At which share of Ge replaced by C does the volume per atom of Si7Ge3 (Imm2) come to 13.604 Å³, within 0.400 Å³? We answered this with PBE calculations in the unnamed plane-wave code. Only 0, 33.3, 66.7 and 100 % are available as settings for the runs.

Starting at 0 %, we obtain 21.322 Å³.

An extreme setting was tried first. It gave a value that was too high, which left settings on one side only. The second run, with 33.3 %, gave 18.566 Å³.

From a straight line through the last two results, the target lies at about 93 %. At 100 %, the closest setting, the value is 13.687 Å³.

This is within the tolerance, and the search ends.

All runs described above are collected in the following table, in order.

```
share replaced (%)  volume per atom (Å³)
0                                 21.322
33.3                              18.566
100                               13.687
```